Among 14 crystals of space group R-3m that contain antimony, we look for one whose shear modulus equals 64.9 GPa within 2.0 GPa. MACE 0.3.16 calculates the shear modulus at the MACE-MPA-0 level for one candidate at a time.

For each candidate, the volume per atom is known from earlier calculations and appears in the following table.

| candidate | volume per atom (Å³) |
|---|---|
| Rb5AuSb2 | 41.468 |
| InFe2Co4Sb | 13.258 |
| Fe2Co4SiSb | 12.128 |
| CaAg4Sb2 | 22.812 |
| Na4Bi3SbSe8 | 27.269 |
| Cd6Sb3As | 30.737 |
| Lu2BiSb | 29.004 |
| LiSbO2 | 13.013 |
| In2SbP | 24.951 |
| CaZrSb2 | 28.269 |
| Na2Li4InSb | 20.968 |
| GeSb2Te2Se2 | 27.359 |
| InFeCo4NiSb | 13.037 |
| Sb | 32.368 |

For crystals of space group R-3m that contain antimony, earlier results link a larger volume per atom to a lower shear modulus in most cases, and the search follows this trend.

The first candidate is GeSb2Te2Se2, with a shear modulus of 11.4 GPa. That is too low, so the next candidate has a smaller volume per atom: Fe2Co4SiSb, at 12.128 Å³. It gives 64.2 GPa. This crystal meets the target of 64.9 GPa, so the search ends after two runs.